Finding a crystal with a target Young's modulus among crystals that contain strontium

The task is to pick, from 10 crystals that contain strontium, a crystal whose Young's modulus is 64 GPa, within 7 GPa. The Young's modulus is computed with PET-OMat-S in UPET 0.3.1, one candidate after another.

From earlier calculations, the mean nearest-neighbour distance of each candidate is already known:

```
candidate            mean nearest-neighbour distance (Å)
SrCo2SeC (I4mm)                                   2.2544
Sr2GaBiO6 (Fm-3m)                                 2.1812
Na4SrSe2I2 (P4/mmm)                               2.9598
Sr2ScVO6 (P4/mmm)                                 2.1023
Sr3Ca5In2Bi2 (Fmm2)                               3.3119
Sr2MnO3 (C2/c)                                    2.1878
SrCa2AsBr3 (P4/mmm)                               3.0245
BaSrZr2O6 (P4/mmm)                                2.2660
BaSrIn4As4 (P-3m1)                                2.8587
SrLiAs (P-6m2)                                    2.8135
```

For crystals that contain strontium, earlier results show that those with a larger mean nearest-neighbour distance mostly have a lower Young's modulus. That helps decide which candidate to try next.

I started with BaSrZr2O6, whose Young's modulus comes out as 223 GPa. That is too high, so the next candidate should have a larger mean nearest-neighbour distance: Sr3Ca5In2Bi2, with 3.3119 Å. It gives 32 GPa. Fitting a straight line to the last two results suggests a mean nearest-neighbour distance of about 3.1367 Å. Among the remaining candidates, SrCa2AsBr3 (3.0245 Å) is nearest, and it gives 52 GPa. A straight line through the last two results puts the target at a mean nearest-neighbour distance of about 2.8521 Å. Of the remaining candidates, BaSrIn4As4 is closest, at 2.8587 Å, and it gives 67 GPa. With this result the crystal counts as a match for 64 GPa, and no further candidates need to be checked.